Selection from crystals of four elements by formation energy

Among 13 crystals of four elements, one with a formation energy of -1.10 eV/atom to within 0.10 eV/atom was sought. Candidates were calculated one at a time with r2SCAN in the unnamed code.

From earlier calculations, the mean nearest-neighbour distance is already known for every candidate. These values are collected below.

<table>
<tr><th>candidate</th><th>structure</th><th>mean nearest-neighbour distance (Å)</th></tr>
<tr><td>Al3CoNiPt</td><td>P4mm</td><td>2.4979</td></tr>
<tr><td>TiCuPtW</td><td>P4mm</td><td>2.6440</td></tr>
<tr><td>ZrVW2N2</td><td>Amm2</td><td>2.0199</td></tr>
<tr><td>AgIrWMo</td><td>Pmm2</td><td>2.7548</td></tr>
<tr><td>Ga7Sb2As4P</td><td>R3m</td><td>2.4610</td></tr>
<tr><td>ZrHf2GeO8</td><td>Pmm2</td><td>1.9990</td></tr>
<tr><td>ZrGe2SnO6</td><td>Fm-3m</td><td>2.1853</td></tr>
<tr><td>Sr2NbInO6</td><td>Fm-3m</td><td>2.1696</td></tr>
<tr><td>ZrTi2WN2</td><td>Amm2</td><td>2.0707</td></tr>
<tr><td>TaNb3PN3</td><td>Pm</td><td>2.2769</td></tr>
<tr><td>Ti2NiPdSi4</td><td>Pm</td><td>2.4060</td></tr>
<tr><td>Ag2AuPdSn2</td><td>P4/nmm</td><td>2.7524</td></tr>
<tr><td>SrCaZn4P4</td><td>C2/m</td><td>2.5399</td></tr>
</table>

The choice of candidates was guided by earlier results for crystals of four elements, in which those with a larger mean nearest-neighbour distance mostly show a higher formation energy. To begin, Al3CoNiPt is taken, giving a formation energy of -0.72 eV/atom. Too high. A crystal with a smaller mean nearest-neighbour distance is chosen, Ti2NiPdSi4 (2.4060 Å), and gives -0.43 eV/atom. Against the expectation from the mean nearest-neighbour distance, Ti2NiPdSi4 moves the result away from the target, showing that other factors matter as well. As the value is above the target, ZrGe2SnO6 is chosen next for its smaller mean nearest-neighbour distance of 2.1853 Å, and it gives -1.63 eV/atom. From a straight line through the two most recent results, the target corresponds to a mean nearest-neighbour distance of roughly 2.2828 Å. The nearest remaining candidate, TaNb3PN3 (2.2769 Å), gives -1.05 eV/atom. Because this result lies within the tolerance, this crystal is the one sought, identified after four runs.